Using PBEsol+D3(BJ) in SIESTA, we calculate the maximum zone-centre phonon frequency without LO shift of 15 crystals that contain zinc one at a time until one comes to 353.88 cm⁻¹, within 20.00 cm⁻¹.

The following table summarises what earlier calculations tell us about the mean nearest-neighbour distance of each candidate.

| candidate | structure | mean nearest-neighbour distance (Å) |
|---|---|---|
| ZnCdAsI | P3m1 | 2.573 |
| ZnTe | wurtzite | 2.623 |
| ZnHgAsI | P3m1 | 2.583 |
| Mg3ZnO4 | Cmmm | 2.095 |
| Mg5ZnTe6 | P-31m | 2.899 |
| ZnSe | zinc blende | 2.437 |
| ZnHgSe2 | R3m | 2.471 |
| ZnSnO3 | R32 | 2.032 |
| Zn3HgTe2Se2 | P3m1 | 2.549 |
| Zn2HgTe2Se | I-4m2 | 2.588 |
| BaZnC2O6 | R-3m | 1.535 |
| ZnTe | zinc blende | 2.621 |
| CaMgZn4As4 | P2/m | 2.554 |
| Zn5Te2S3 | I-4m2 | 2.423 |
| Zn2TeS | P6_3mc | 2.391 |

Among crystals that contain zinc, a larger mean nearest-neighbour distance has mostly gone together with a lower maximum zone-centre phonon frequency without LO shift in earlier results. This helps us decide which candidate to try.

BaZnC2O6 goes first, with a maximum zone-centre phonon frequency without LO shift of 1433.69 cm⁻¹.

Too high, so we move to a larger mean nearest-neighbour distance and try ZnTe (wurtzite) (2.623 Å). Its result is 200.95 cm⁻¹.

Drawing a straight line through the last two points, we expect the target at a mean nearest-neighbour distance of roughly 2.488 Å. ZnHgSe2, with 2.471 Å, is nearest among those left. Its result is 233.96 cm⁻¹.

From the last two results, a straight line reaches the target at a mean nearest-neighbour distance of about 1.919 Å. We take ZnSnO3 (2.032 Å), the nearest remaining candidate, and get 642.64 cm⁻¹.

The straight line through the last two results meets the target at a mean nearest-neighbour distance of about 2.342 Å, so Zn2TeS, with 2.391 Å, comes next. It gives 346.67 cm⁻¹.

So this is the crystal in question, and no further candidates need to be checked.